Searching over the share of In replaced by Ga to reach a target lattice parameter a for InP (zinc blende)

For InP (zinc blende), we looked for the share of In replaced by Ga at which the lattice parameter a was 5.837 Å, give or take 0.020 Å. We ran PBE in Quantum ESPRESSO at one setting after another. We restricted ourselves to 0, 25, 50, 75 and 100 %, because no calculations could be carried out at any other setting.

At 100 %, the first calculation gave 5.508 Å. We had started at one end of the range, and the result there was already too low. Because no setting lay further out on that side, the search could only continue in the other direction. The next run used 75 % and returned 5.622 Å.

From the last two points, a straight line gave about 28 % for the target. The nearest available setting was 25 %. It gave 5.847 Å. This was within the tolerance, so the search stopped here.

The table below lists all the runs described above, in the order in which they were made.

```
share replaced (%)  a (Å)
100                 5.508
75                  5.622
25                  5.847
```